**Search of films with (110) faces for a wanted electron affinity**

Here the task is to pick, out of 14 films with (110) faces, one whose electron affinity is 3.7 eV, within 0.1 eV. Each candidate is run separately with HSE06@PBE in GPAW. All calculations start from structures already relaxed with PBEsol. The table below lists the band gap of each candidate, as known from earlier calculations.

| candidate | crystal structure | film | band gap (eV) |
|---|---|---|---|
| MgSe(110) | zinc blende | 4.2 Å | 4.0 |
| ZnSnSbP(110) | – | 9 Å, P at the surface | 0.7 |
| MgSiAs2(110) | I-42d | 8.4 Å | 1.5 |
| BAs(110) | zinc blende | 10.1 Å | 1.1 |
| Ge2SnPb3Te6(110) | – | 10 Å, Ge at the surface | 0.6 |
| MgO(110) | rock salt | 6.0 Å | 3.6 |
| InAgS2(110) | I-42d | 8.2 Å | 2.2 |
| RbKCl2(110) | – | 9 Å, Rb at the surface | 5.6 |
| SiC(110) | zinc blende | 6.2 Å, H-capped | 3.4 |
| CdSe(110) | zinc blende | 17.2 Å | 1.8 |
| GaAs(110) | – | 8 Å, As at the surface | 1.7 |
| InP(110) | – | 8 Å, P at the surface | 1.9 |
| GePbSeS(110) | Pmn2_1 | 7.6 Å | 1.1 |
| Li3Sb(110) | Fm-3m | 6.9 Å | 1.1 |

Going by earlier results for films with (110) faces, those with a larger band gap mostly have a smaller electron affinity. This guides which one to try.

First up is Ge2SnPb3Te6(110), which gives 4.0 eV. That is too high, so a crystal with a larger band gap comes next: BAs(110), whose band gap is 1.1 eV. It gives 4.3 eV. Here BAs(110) breaks the rule of thumb, moving away from the target, so more than band gap matters. To bring the value down, InP(110) is next, as its band gap is larger (1.9 eV). The result is 3.7 eV. Close enough: this is the crystal that was wanted.